Which of the crystals that contain oxygen has the wanted mean nearest-neighbour distance

The target is a mean nearest-neighbour distance of 2.2397 Å, within 0.0200 Å, and the candidates are 12 crystals that contain oxygen. Calculations with rigid-ion Morse in LAMMPS 22 Jul 2025 are run for one of them at a time. Each candidate's mean atomic mass is known in advance. Here they are.

| candidate | structure | mean atomic mass (u) |
|---|---|---|
| MgZn3O4 | Pmc2_1 | 35.56 |
| ZrSi2SnO8 | Cm | 32.84 |
| TiO2 | rutile | 26.62 |
| MgZnAl4O8 | F-43m | 23.26 |
| ZrTiO4 | I4_1/a | 33.85 |
| Mg2TiSiO6 | Cm | 22.06 |
| BaSrZr2O6 | Pmn2_1 | 50.34 |
| SrZrO3 | I4/mcm | 45.37 |
| Li4Mg2SiGeO8 | Pm | 19.07 |
| BaO | NiAs type | 76.66 |
| CaZrO3 | cubic perovskite | 35.86 |
| TiO2 | P4_2/mnm | 26.62 |

In earlier results for crystals that contain oxygen, the mean atomic mass and the mean nearest-neighbour distance mostly rise together: a higher mean atomic mass tends to come with a larger mean nearest-neighbour distance. This informs which candidate we take.

We start with ZrSi2SnO8, which gives 1.6928 Å. That is too low, so we turn to a crystal with a higher mean atomic mass: BaSrZr2O6, whose mean atomic mass is 50.34 u. It gives 2.2315 Å. With this crystal the target of 2.2397 Å is met, and the search ends after two runs.